At what biaxial strain in the (110) plane does the density of WO3 (ReO3 type) reach 7.35 g/cm³, within 0.02 g/cm³? Calculations with LDA in GPAW answer this. Calculations can be done for -3, -2, -1 and 0 % and for no other setting.

We start at 0 % and get 7.22 g/cm³. So far the result is too low. We know that stretching a crystal usually lowers its density. That points to -1 %, which gives 7.31 g/cm³. The step helped but fell short. Continuing to -2 % gives 7.40 g/cm³. -2 % and -1 % are neighbours, and the target of 7.35 g/cm³ falls between their results. Neither is close enough. The better of the two is -1 %, at 7.31 g/cm³. Between them, a straight line crosses 7.35 g/cm³ at about -1.4 %.

The table lists all runs in the order they were made.

```
strain (%)  density (g/cm³)
0                      7.22
-1                     7.31
-2                     7.40
```